To find at which biaxial strain in the (0001) plane the mean nearest-neighbour distance of Si5Ge (P3m1) comes to 2.377 Å, within 0.001 Å, we ran calculations with optB88-vdW in CP2K. The available settings are limited to 0, +0.75, +1.5 and +2.25 %, and no runs are possible between or beyond them.

Starting at 0 %, the calculation gives 2.373 Å. The value so far is too low. Since stretching a crystal usually moves its atoms apart, the next run moves to +1.5 %, which gives 2.382 Å.

A straight line through the last two runs reaches the target at about +0.67 %. The nearest available setting is +0.75 %, which gives 2.378 Å. That result is close enough to 2.377 Å, and the search stops.